Sought is a crystal among 8 crystals of space group P-42_1m whose minimum direct gap lies within 0.1 eV of 1.5 eV. Calculations use PBEsol in VASP, one candidate after another. Given data: the mean nearest-neighbour distance of every candidate, taken from earlier calculations.

```
candidate,mean nearest-neighbour distance (Å)
HfSiO4,1.8345
Sr2MgPb2O7,2.0811
HfTiO4,1.9694
Sr2MgGe2O7,1.9028
YAgTe2,2.8875
MgTaNbO6,1.9876
YNbO4,2.0041
TaAlO4,1.8906
```

For crystals of space group P-42_1m, earlier results suggest that a larger mean nearest-neighbour distance mostly comes with a smaller minimum direct gap. The candidates are picked with this in mind.

1. Candidate one, Sr2MgGe2O7, has a minimum direct gap of 3.7 eV.
2. The result lies above the target, so YAgTe2, whose mean nearest-neighbour distance is larger at 2.8875 Å, is tried. It gives 0.8 eV.
3. Too low. Next is Sr2MgPb2O7, chosen for its smaller mean nearest-neighbour distance of 2.0811 Å, and it gives 1.3 eV.
4. Since the value is too low, the search moves to a smaller mean nearest-neighbour distance. The choice is YNbO4 (2.0041 Å), which gives 2.7 eV.

Final answer: not found. The search aimed at 1.5 eV and was guided by a rule which, with the results in hand, puts the required mean nearest-neighbour distance between 2.0041 Å and 2.0811 Å. Every untried candidate lies outside this range. Over the four runs, the closest result was 1.3 eV, for Sr2MgPb2O7.